At which biaxial strain in the (0001) plane does the density of HfTi4CN4 (R3m) come to 7.59 g/cm³, within 0.01 g/cm³? PET-OMAD-S calculations in UPET 0.3.1 were used to find out. The calculations could be set up at -2.25, -1.5, -0.75 and 0 % and at no other settings.

Run one was done at 0 % and gave 7.38 g/cm³.

Because stretching a crystal usually lowers its density, and because the value so far was too low, the search continued with -0.75 %. This run gave 7.45 g/cm³.

A linear estimate from the last two results put the target at about -2.25 %. The run was made at -2.25 %, the closest setting, and gave 7.59 g/cm³.

This was within the tolerance, and the search ended after three runs.